The aim is to identify which of 14 crystals of space group Cmcm has a Young's modulus of 135.8 GPa within 10.0 GPa. Candidates are calculated one after another with PBEsol in VASP 6.6.1.

Earlier calculations provide the volume per atom for each candidate. These values are collected below.

```
candidate  volume per atom (Å³)
K2CuP                    25.422
KAuSe                    29.256
AgAuS                    19.887
MoO3                     14.079
InI                      34.655
SnSbClO2                 17.515
CrB                       8.134
SrPd                     26.231
LiAgS                    18.239
VAlO4                    10.799
NiB                       7.845
Ni2W                     11.995
Al3SbAs2                 19.742
K2NiAs2                  25.741
```

Earlier results for crystals of space group Cmcm show that those with a larger volume per atom mostly have a lower Young's modulus. This is used to guide the choice of candidates. As the first candidate, AgAuS is calculated, and its Young's modulus comes out as 35.6 GPa. A smaller volume per atom is sought in the next candidate because the last result lies below the target. This leads to Ni2W, with 11.995 Å³, which gives 281.0 GPa. From the last two results, a linear estimate points to a volume per atom of roughly 16.665 Å³. Among those left, SnSbClO2 is closest with 17.515 Å³. It returns 74.8 GPa. A linear estimate from the last two results places the target near a volume per atom of 15.882 Å³. The closest remaining candidate is MoO3, at 14.079 Å³, which yields 140.3 GPa. The target is thereby met within the tolerance, and this crystal is taken as the one looked for.